This entry determines, by calculations with PET-MAD-S 1.6 in UPET 0.3.1, the biaxial strain in the (001) plane that brings the density of LaRu4P12 (Im-3) to 5.872 g/cm³ within 0.007 g/cm³. Only the settings -1.5, -1, -0.5 and 0 % may be used for the runs.

Starting at 0 %, one obtains 5.730 g/cm³.

The search has so far produced a value that is too low. Because stretching a crystal usually lowers its density, it proceeds to -1 %, where the result is 5.823 g/cm³.

The straight line through the two most recent results meets the target at about -1.53 %. The nearest possible setting is -1.5 %, and it gives 5.870 g/cm³.

That result lies within the tolerance, and the search is complete.

For reference, the runs are set out below in the order in which they were made.

```
strain (%)  density (g/cm³)
0                     5.730
-1                    5.823
-1.5                  5.870
```